Using vdW-DF-C09 in SIESTA 5.4.2, we look for the biaxial strain in its plane at which P (single layer) reaches a maximum zone-centre phonon frequency without LO shift of 477 cm⁻¹, allowing 1 cm⁻¹ either way. Runs can only be done at the following settings: -1.6, -0.8, 0, +0.8 and +1.6 %.

We start at 0 % and get 463 cm⁻¹. That is too low, and from one run we cannot tell which way to go, so the second run is at −1.6 %. It gives 477 cm⁻¹. This is close enough to the target of 477 cm⁻¹, which ends the search after two runs.